## Screening crystals of space group Pmm2 for a target mean nearest-neighbour distance

Using the unnamed code with LDA, 13 crystals of space group Pmm2 are screened one at a time for a mean nearest-neighbour distance of 2.2754 Å, within 0.0200 Å.

The mean atomic mass of every candidate is already known and is listed below.

| candidate | mean atomic mass (u) |
|---|---|
| TiVPb2S6 | 71 |
| CaZr2PbO6 | 53 |
| TiVPb2O6 | 61 |
| Ru2AsO | 73 |
| Fe2CoNi5Pt4 | 104 |
| TiVPb2Se6 | 99 |
| HfSnPbC | 129 |
| TaVS5 | 56 |
| Ti2TaCu6Pt3 | 104 |
| Ga3InSbP3 | 67 |
| AlGa3SbP3 | 56 |
| Ru2AsTe | 101 |
| AlGa3SbN3 | 50 |

Guided by earlier results for crystals of space group Pmm2, where a higher mean atomic mass mostly came with a larger mean nearest-neighbour distance, the search picks candidates accordingly.

First up is TiVPb2O6, at 2.0663 Å. Next, TiVPb2Se6, picked for its higher mean atomic mass of 99 u because the last value was too low. It returns 2.4614 Å. From the last two results, a linear estimate calls for a mean atomic mass of roughly 81 u. Next is Ru2AsO, with 73 u, returning 2.2826 Å. Result within tolerance: Ru2AsO, with 2.2826 Å. Runs made: three runs.